The question is what biaxial strain in the (001) plane brings the minimum direct gap of Ta2O5 (Pmmn) to 3.161 eV, give or take 0.020 eV. It is settled by PBE calculations in CP2K 2026.2. Calculations are limited to -1.5, -1, -0.5 and 0 %.

At 0 %, the first calculation gives 2.890 eV. Since the first run sat at the edge of the available settings and its value was too low, the remaining settings all lie on one side. Of these, −0.5 % is tried next and gives 2.990 eV. A straight line through the two latest points meets the target at roughly −1.35 %. Next is −1.5 %, the nearest available, giving 3.203 eV. The results at −1.5 % and −0.5 % bracket the target. At −1 %, between them, the value is 3.107 eV. Closest result: −1.5 %, at 3.203 eV. It is still outside the tolerance. The target of 3.161 eV falls between the results for the neighbouring settings −1.5 % and −1 %, and a straight line between them reaches it at about −1.28 %. No setting fits.